Search over pressure for In3Te2S (I4/mmm). Goal: mean nearest-neighbour distance = 2.804 Å within 0.003 Å. Runs: r2SCAN, the unnamed code. Runs are available only at 0, 1.5, 3 and 6 GPa.

At 0 GPa: 2.866 Å. Value so far is too high. Since pressure usually brings the atoms closer together, the next setting is 1.5 GPa, which gives 2.847 Å. From a linear fit to the last two runs, target near 4.9 GPa. Closest setting 6 GPa gives 2.804 Å. That meets the tolerance. No further runs needed.

The runs so far are listed below in chronological order.

```
pressure (GPa),mean nearest-neighbour distance (Å)
0,2.866
1.5,2.847
6,2.804
```